## Search of films with (0001) faces that contain cobalt by density of states near the Fermi level

The candidates are 10 films with (0001) faces that contain cobalt. The goal is a density of states near the Fermi level of 1.259 states/eV per atom, within 0.040 states/eV per atom. We calculate the density of states near the Fermi level of one candidate after another, with PBE in GPAW 26.7.0.

The mean nearest-neighbour distance of every candidate is known from earlier calculations. Here they are.

| candidate | crystal structure | film | mean nearest-neighbour distance (Å) |
|---|---|---|---|
| Co2Ag(0001) | – | 7 Å, Co at the surface | 2.722 |
| NbCo3(0001) | P6_3/mmc | 6.2 Å | 2.495 |
| Al2Co3(0001) | – | 10 Å, Al at the surface | 2.478 |
| AlCo2Si2(0001) | P-3m1 | 13.9 Å | 2.320 |
| Ta2NbCo9(0001) | P-3m1 | 18.9 Å | 2.538 |
| Co3Cu2(0001) | – | 10 Å, Cu at the surface | 2.478 |
| Co2Ru(0001) | CdI2 type | 18.7 Å | 2.511 |
| Co(0001) | P6_3/mmc | 14.1 Å | 2.452 |
| FeCo2(0001) | P-3m1 | 12.3 Å | 2.499 |
| Co3Ir2(0001) | – | 10 Å, Ir at the surface | 2.486 |

Among films with (0001) faces that contain cobalt, earlier results link mean nearest-neighbour distance and density of states near the Fermi level. A larger mean nearest-neighbour distance mostly means a higher density of states near the Fermi level. We pick candidates on that basis. The calculation for AlCo2Si2(0001) comes first. It gives a density of states near the Fermi level of 0.284 states/eV per atom. This is too low, so we need a larger mean nearest-neighbour distance. Co2Ru(0001) has 2.511 Å. Its result is 1.518 states/eV per atom. That is too high. So a crystal with a smaller mean nearest-neighbour distance is next: Al2Co3(0001), with 2.478 Å. It gives 0.882 states/eV per atom. A linear estimate from the last two results gives a mean nearest-neighbour distance of about 2.498 Å. The closest remaining candidate is FeCo2(0001) (2.499 Å). Its result is 1.267 states/eV per atom. This crystal fits. The search stops here.